### A wanted volume per atom for InPt3 (Cu3Au type): finding the right biaxial strain in the (001) plane

A value of the biaxial strain in the (001) plane is looked for at which the volume per atom of InPt3 (Cu3Au type) lies within 0.01 Å³ of 16.06 Å³. The calculations are done in SIESTA 5.4.2 with vdW-DF-C09. Calculations can be run only at the following settings: -1.5, -1, -0.5 and 0 %.

First, the calculation is run at 0 %, giving 16.12 Å³. A value that is too high has been obtained. As stretching a crystal usually gives it more volume, the next run is made at -0.5 %. This run yields 16.06 Å³. The target is therefore met within the tolerance, and the search ends here after two runs.